The question is at which biaxial strain in the (0001) plane the volume per atom of Si3Sn (P3m1) reaches 24.072 Å³, within 0.080 Å³. Calculations with r2SCAN in VASP 6.6.1 answer it. No runs can be made at settings other than -2, -1, 0, +1 and +2 %.

At 0 %, the first run gives 23.457 Å³.

Status: the value is too low. Known relation: stretching a crystal usually gives it more volume. Next setting: +2 %. Result: 24.267 Å³.

The target lies between the results at 0 % and +2 %. The next run is at +1 %, between the two. It gives 23.860 Å³.

The settings +1 % and +2 % are neighbours in the range. The target of 24.072 Å³ lies between their results. Neither result is within the tolerance. The closer one is +2 %, with 24.267 Å³. A straight line between the two results reaches the target at about +1.5 %.